Target: a minimum direct gap of 3.176 eV for GeC (P6_3mc), within 0.060 eV. Setting varied: strain along [0001] under uniaxial stress. Method: PBEsol in PySCF 2.15.1. Before these calculations, all structures had been relaxed with r2SCAN. Values are available at -4.5, -3, -1.5 and 0 %. Other settings have no entries.

Run 1 is at -1.5 %. The result is 3.292 eV. The result is above the target. A second run at 0 % shows the direction. It gives 3.458 eV. A straight line through the last two runs reaches the target at about -2.5 %. The nearest available setting is -3 %. It gives 3.010 eV. The results for -3 % and -1.5 % lie on either side of 3.176 eV. No setting lies between them. Neither result is within the tolerance. The best one is -1.5 %, which gives 3.292 eV. A straight line gives about -2.1 % for the target.